Which of 13 crystals of two elements has a product of resistivity and mean free path of 25.41 ×10⁻¹⁶ Ω m², within 0.70 ×10⁻¹⁶ Ω m²? The product of resistivity and mean free path is calculated for one candidate at a time with PBE in VASP.

The following values of volume per atom come from earlier calculations on the candidates.

```
candidate	volume per atom (Å³)
TaMo2 (I4/mmm)	16.516
K3Na (Fm-3m)	62.693
NbW4 (I4/mmm)	16.482
Fe3Ni (Cu3Au type)	11.595
TiAl (I4_1/amd)	16.407
InPt3 (Cu3Au type)	16.590
TaPd (P4/nmm)	16.709
RuOs (C2/m)	14.019
Co3Au (Cu3Au type)	12.689
BaZn (CsCl type)	34.364
PdPt (R-3m)	15.428
In2Au (antifluorite)	24.962
CdAg (R-3m)	19.443
```

Earlier results for crystals of two elements show that those with a larger volume per atom mostly have a larger product of resistivity and mean free path. This guides the choice of the next candidate.

Candidate 1 is In2Au, giving 11.77 ×10⁻¹⁶ Ω m². Because the last result falls short of the target, K3Na is taken next for its larger volume per atom of 62.693 Å³. Its result is 25.16 ×10⁻¹⁶ Ω m². The result matches the target of 25.41 ×10⁻¹⁶ Ω m² within the tolerance, and this crystal is the one sought. The search ends after two runs.